A survey of films with (100) faces for a target ionisation energy

The question is which of 10 films with (100) faces has an ionisation energy of 1.2 eV, to within 0.2 eV. The ionisation energy is calculated for one candidate at a time with SIESTA 5.4.2 at the AM05 level. From earlier work, the band gap is available for each of the candidates, and is collected in the following table.

```
candidate       crystal structure                     film  band gap (eV)
NbCuO3(100)                  C2/m                   10.2 Å          1.499
GaIn4As4P(100)              I-4m2                    4.2 Å          1.359
ZrHfO4(100)                  P2_1                   10.1 Å          3.344
SrZnNF(100)                P4/nmm                    3.7 Å          1.163
BaIF(100)                  P4/nmm                    9.2 Å          4.328
TiSnO4(100)                 I-4m2                    5.8 Å          2.083
Ga2O3(100)                      –  12 Å, Ga at the surface          2.009
Cs5Sr2Sb3(100)             I4/mmm                   11.7 Å          0.404
AlGa3O6(100)                    –  12 Å, Al at the surface          2.364
Cd2SeS(100)                Pmn2_1                    6.4 Å          1.846
```

Which candidate to try is decided with reference to films with (100) faces, for which earlier work shows that a larger band gap is mostly accompanied by a higher ionisation energy. The first candidate is BaIF(100), whose ionisation energy comes out at 5.0 eV. This is too high, so a crystal with a smaller band gap is taken next: Ga2O3(100), whose band gap is 2.009 eV. It gives 7.1 eV. Against expectation, Ga2O3(100) lies further from the target than before, which shows that the band gap alone does not decide the outcome. We proceed with the search. As the result exceeds the target, the next candidate should have a smaller band gap. Cs5Sr2Sb3(100), with 0.404 eV, yields 1.3 eV. This is the crystal that was sought, and the search ends after three runs.